**AlNi (CsCl type): setting the in-plane stress by biaxial strain in the (111) plane**

This section looks for the biaxial strain in the (111) plane that brings the in-plane stress of AlNi (CsCl type) to −2.95 GPa within 0.60 GPa. Each run is a PBE calculation in CP2K. The available settings are -1.6, -0.8, +0.8 and +1.6 %. Nothing in between can be computed.

Starting at +1.6 %, we obtain 5.34 GPa. It helps to remember that more stretching needs more tensile stress. Our value is too high, so +0.8 % is the next setting on the right side, and it gives 2.76 GPa. From the last two runs, a linear estimate puts the target at roughly −0.97 %. We run at −0.8 %, as close as we can get, and obtain −2.92 GPa. This is within the tolerance of the target, so the search stops here.